This exercise finds the biaxial strain in the (0001) plane giving Ir (hcp) a volume per atom of 14.129 Å³, within 0.030 Å³. All runs are PBE calculations in CP2K 2026.2. Only the settings -3, -2, -1 and 0 % are available for runs.

At 0 %, the first calculation yields 14.493 Å³. The value so far is too high. Since stretching a crystal usually gives it more volume, the next run uses −2 %. It gives 14.141 Å³. The value is close enough to the target, so the search ends after two runs.